**AlCl3 (C2/m): adjusting the biaxial strain in the (001) plane to reach a set volume per atom**

Suppose we need AlCl3 (C2/m) with a volume per atom of 22.36 Å³, within 0.09 Å³. Which biaxial strain in the (001) plane achieves this? Calculations with PET-MAD-S 1.6+D3(BJ) in UPET will tell. Calculations are available only at the following settings: -2.4, -1.2, 0, +1.2 and +2.4 %.

Starting at 0 %, the calculation yields 22.08 Å³. Physics tells us that stretching a crystal usually gives it more volume. With the current value too low, the search moves to +2.4 %, which gives 23.03 Å³. Fitting a straight line to the last two results puts the target at roughly +0.7 %. Running at +1.2 %, the nearest setting, gives 22.54 Å³. The settings 0 % and +1.2 % are neighbours, and the target of 22.36 Å³ lies between their results, yet neither result is close enough. The nearer one is +1.2 %, with 22.54 Å³. A straight line between the two results reaches the target at about +0.7 %.